The task is to find, among 16 crystals that contain bismuth, a crystal with a formation energy of -0.974 eV/atom, to within 0.080 eV/atom, calculating one candidate at a time with HSE06 in VASP. Earlier calculations provide the volume per atom for all of the candidates, collected in this table:

| candidate | volume per atom (Å³) |
|---|---|
| Sr2RuBiO6 (Fm-3m) | 14.6 |
| Ge2Bi2O7 (Fd-3m) | 11.8 |
| Bi3As5Te6 (Pm) | 29.6 |
| Ba2BiAsO6 (Fm-3m) | 14.4 |
| CuSiBiS (R3m) | 23.5 |
| MgSnBiP (I2_12_12_1) | 30.2 |
| Ge2Bi2S5 (Cm) | 25.5 |
| Ba2BiPO6 (Fm-3m) | 13.4 |
| Ca8Bi3AsO2 (Amm2) | 25.8 |
| Ca2Pb2BiSbS (I4mm) | 32.3 |
| AgBiSe2 (R3m) | 31.2 |
| MgGeBi2 (I-42d) | 34.2 |
| TaVBi2O8 (P2/c) | 15.0 |
| YCu3Bi2O6 (C2/m) | 16.5 |
| AlBiO3 (R-3c) | 10.7 |
| RuPb2BiO6 (Fm-3m) | 14.7 |

So, going by earlier results for crystals that contain bismuth, a larger volume per atom mostly means a higher formation energy, and that is how the candidate is chosen.

Our first pick is AgBiSe2. It comes out at -0.221 eV/atom. We're above the target, so we pick CuSiBiS, whose volume per atom of 23.5 Å³ is smaller. That gives -0.134 eV/atom. The result for CuSiBiS moved away from the target, against the rule of thumb, so the volume per atom isn't the whole story. Still, the search goes on. We're above the target, so we pick RuPb2BiO6, whose volume per atom of 14.7 Å³ is smaller. That gives -0.930 eV/atom. That matches the target of -0.974 eV/atom, so this is the crystal the search was after.